Problem: for CoPd (Pmma), which biaxial strain in the (001) plane brings the Fermi velocity to 3.99 ×10⁵ m/s within 0.01 ×10⁵ m/s? Each trial is an MS2 calculation in GPAW. A separate method, PBEsol, was used to relax the structures first. Runs are possible only at -3, -1.5, 0, +1.5 and +3 %.

A first run at 0 % yields 4.13 ×10⁵ m/s. The value is above the target, but one point gives no direction. A second run at +3 % gives 4.00 ×10⁵ m/s. This is within the tolerance, and the search stops here, after two runs.